## Finding a wanted bulk modulus among crystals of space group P-6m2 that contain bismuth

The aim is to find, among 9 crystals of space group P-6m2 that contain bismuth, a crystal whose bulk modulus is 32.8 GPa within 3.0 GPa. We use PET-OMat-S in UPET 0.3.1 and calculate one candidate at a time.

Earlier calculations give the mean nearest-neighbour distance for every candidate, as listed here.

| candidate | mean nearest-neighbour distance (Å) |
|---|---|
| Co2BiP | 2.40 |
| V6BiSb | 2.58 |
| Nd2GaAu2Bi | 2.92 |
| GaCu6Bi | 2.59 |
| Cu2SnBi | 2.64 |
| Ti4GaBiC2 | 2.34 |
| Sc2TlBi3 | 3.06 |
| Ca2BiBr | 3.21 |
| Cr2BiSb | 2.78 |

Among crystals of space group P-6m2 that contain bismuth, a larger mean nearest-neighbour distance has in earlier results mostly gone with a lower bulk modulus, and we use this to pick the next candidate.

The first candidate is Cr2BiSb, and its bulk modulus comes out as 68.4 GPa.

The result is above the target. Next is Sc2TlBi3, with a larger mean nearest-neighbour distance of 3.06 Å, which gives 33.2 GPa.

This is the crystal we were after, which ends the search after two runs.